Suppose we want the strain normal to the plane of CoNi2PdSi4 (Pm) to be 1.522 %, within 0.300 %. At which biaxial strain in the (001) plane does this happen? We find out through calculations with MS-B86bl, run in VASP 6.6.1. Only -3, -1.5, +1.5 and +3 % are available as settings for the runs, and any answer must be chosen from among them.

To get started, we calculate at +3 % and obtain −2.692 %. Because the current value is too low, we need to push it the other way. Here a basic physical fact helps: a crystal that is stretched in a plane usually gets thinner across it. Following it, we choose −1.5 % and obtain 1.449 %. This is close enough to 1.522 % to count as a match, so no further runs are needed. In total we made two runs.